Biaxial strain in the (100) plane required for a target density in Ba2ZnN2 (I4/mmm)

Task: find the biaxial strain in the (100) plane at which the density of Ba2ZnN2 (I4/mmm) reaches 5.81 g/cm³, within 0.01 g/cm³. Calculations with LDA in SIESTA answer this. The available settings are limited to -3, -2, -1 and 0 %. No other values can be run.

Starting at 0 % gives 5.77 g/cm³. The value is too low. Since stretching a crystal usually lowers its density, the next run uses -2 %, which gives 5.90 g/cm³.

A straight line through the last two runs reaches the target near -0.6 %. The nearest available setting, -1 %, gives 5.83 g/cm³. Look at -1 % and 0 %. No other setting lies between them. The target of 5.81 g/cm³ falls between their results. But both results miss the tolerance. So the search ends with -1 % as the closest, at 5.83 g/cm³. Drawing a straight line between the two results gives about -0.7 %.

The table below lists all runs described above, in the order in which they were made.

```
strain (%),density (g/cm³)
0,5.77
-2,5.90
-1,5.83
```